Among 12 films that contain phosphorus, we look for an ionisation energy of 5.1 eV, allowing a tolerance of 0.1 eV. The ionisation energy is computed with PBEsol in the unnamed code, one candidate at a time. Values of the mean nearest-neighbour distance are already available for all candidates from earlier calculations and are summarized in the following table.

| candidate | crystal structure | film | mean nearest-neighbour distance (Å) |
|---|---|---|---|
| Al3In2P5(100) | Imm2 | 4.0 Å | 2.34 |
| CaCdGeP2(11-20) | P6_3mc | 4.0 Å | 2.43 |
| In5P3N2(11-20) | R3m | 3.9 Å | 2.23 |
| Al3GaP2N2(11-20) | P3m1 | 3.5 Å | 1.98 |
| In2TlP3(11-20) | P3m1 | 4.2 Å | 2.50 |
| In5Sb2AsP2(11-20) | R3m | 4.4 Å | 2.58 |
| Al2InAsP2(11-20) | P3m1 | 8.0 Å | 2.39 |
| AlGaIn2As3P(010) | Cm | 8.2 Å | 2.44 |
| Ga2AsP(11-20) | P3m1 | 5.9 Å | 2.36 |
| CdSiP2(110) | I-42d | 6.0 Å | 2.28 |
| AlGaInP3(11-20) | P3m1 | 7.9 Å | 2.37 |
| Ba4P2O(110) | Cmce | 9.7 Å | 2.75 |

The choice of the next candidate follows a tendency seen in earlier results for films that contain phosphorus, where a larger mean nearest-neighbour distance mostly goes with a lower ionisation energy.

The search begins with Al2InAsP2(11-20). Its ionisation energy is 5.5 eV.

Since the result is too high, the next candidate should have a larger mean nearest-neighbour distance. We choose In2TlP3(11-20), with 2.50 Å, and obtain 5.3 eV.

The last two results define a straight line that reaches the target at a mean nearest-neighbour distance of about 2.61 Å. The nearest candidate still available is In5Sb2AsP2(11-20), with 2.58 Å, and its result is 5.1 eV.

This value agrees with the target of 5.1 eV within the tolerance, so this crystal is the one looked for.